### Finding a wanted degree of spin polarisation near the Fermi level among crystals that contain iron

The search covers 13 crystals that contain iron, with the goal of a degree of spin polarisation near the Fermi level of 28 % to within 1 %. Candidates are calculated one by one with TPSS as implemented in VASP 6.6.1. The crystal structures were relaxed beforehand with a different method, PBEsol. The mean atomic mass of each candidate is already known and is listed in the table below.

```
candidate                  mean atomic mass (u)
Fe3Pd2 (I4/mmm)                           76.08
BiFeO3 (cubic perovskite)                 62.56
Fe6NiPt (P4/mmm)                          73.61
Fe3RuPb4 (R3)                            137.18
FeCoNiPd (Pmmm)                           69.97
MnFeNi6 (P4/mmm)                          57.87
La2AlFeO6 (P4/mmm)                        45.66
VFeO4 (Cmmm)                              28.46
FeCoNiPt (Pmmm)                           92.14
FeCo3 (Pmm2)                              58.16
La2AlFeO6 (R-3)                           45.66
Fe2CoNi (Cmmm)                            57.33
Fe3RuSn4 (R3)                             92.93
```

Earlier results for crystals that contain iron indicate that the mean atomic mass and the degree of spin polarisation near the Fermi level mostly move in opposite directions. Candidates with a higher mean atomic mass are therefore expected to have a lower degree of spin polarisation near the Fermi level.

The first candidate is Fe3RuSn4, whose degree of spin polarisation near the Fermi level comes out as 59 %. The value exceeds the target. The next choice is Fe3RuPb4, which has a higher mean atomic mass of 137.18 u, and the calculation gives 29 %. Since this result is within the tolerance of the target value, the search among the candidates is complete.